The question considered here is which strain along [100] under uniaxial stress gives BaTiO3 (P4mm) a uniaxial stress of -1.718 GPa, to within 0.200 GPa. It is answered with PBE calculations carried out in Quantum ESPRESSO 7.5. The set of settings at which calculations were possible is limited to -1, -0.5, +0.5 and +1 %.

The search begins at +1 %, where the value obtained is 1.799 GPa. Given that the present result is too high, and given that more stretching needs more tensile stress, the appropriate next setting is -0.5 %. It gives -0.906 GPa. A linear estimate from the last two runs places the target near -0.95 %. The closest setting that can be used is -1 %, and there the value is -1.811 GPa. With this result inside the tolerance, the search is complete after three runs.